A crystal with a chosen ionisation energy from among films that contain cadmium

We seek, among 9 films that contain cadmium, a crystal with an ionisation energy of 8.226 eV to within 0.100 eV. Each candidate is calculated in turn with r2SCAN, using VASP. As a starting point, the following table lists the band gap for each candidate, as known from earlier calculations.

| candidate | crystal structure | film | band gap (eV) |
|---|---|---|---|
| CdCl2(001) | Pnnm | 3.9 Å | 4.0 |
| Ga4CdBi4S(010) | R3m | 8.9 Å | 0.7 |
| Zn2CdHg3Se3S3(10-10) | P31m | 18.5 Å | 1.0 |
| CdHClO(11-20) | P6_3mc | 5.5 Å | 3.5 |
| CdS(110) | zinc blende | 6.2 Å | 2.2 |
| CdPbTeSe(11-20) | R3m | 8.5 Å | 1.3 |
| CdTe(11-20) | wurtzite | 13.8 Å | 1.8 |
| ZnCd2Te2Se(010) | Imm2 | 4.4 Å | 1.9 |
| ZnCdO2(110) | P4/mmm | 6.8 Å | 0.3 |

In earlier results for films that contain cadmium, the band gap and the ionisation energy have mostly risen together, so that a larger band gap points to a higher ionisation energy. This serves as a guide for the search. The first candidate is ZnCd2Te2Se(010), whose ionisation energy comes out as 5.459 eV. Being too low, this points towards a larger band gap. The candidate CdCl2(001), with a band gap of 4.0 eV, gives 8.228 eV. This is the crystal that was sought, and the search ends here.